We want to know the biaxial strain in the (010) plane for which the density of AlGa3As3P (Cm) comes to 4.549 g/cm³ within 0.009 g/cm³. Calculations with SevenNet-l3i5+D3(BJ), carried out in SevenNet 0.13.0, will tell us. Only 0, +0.8, +1.6 and +2.4 % are available as settings for the runs, and any answer must be chosen from among them.

The first calculation, at +2.4 %, yields 4.484 g/cm³.

Our current result is too low, and we know that stretching a crystal usually lowers its density. This tells us which side of the range to search, and the next run, with +0.8 %, gives 4.574 g/cm³.

The linear estimate based on the last two runs is about +1.24 %. Since +1.6 % is the nearest setting we have, we run there and find 4.529 g/cm³.

No available setting meets the target of 4.549 g/cm³. It lies between the results for the neighbouring settings +0.8 % and +1.6 %, yet both miss it by more than the tolerance allows. Of these, +1.6 % comes closest with 4.529 g/cm³, while linear interpolation between them places the target at roughly +1.24 %.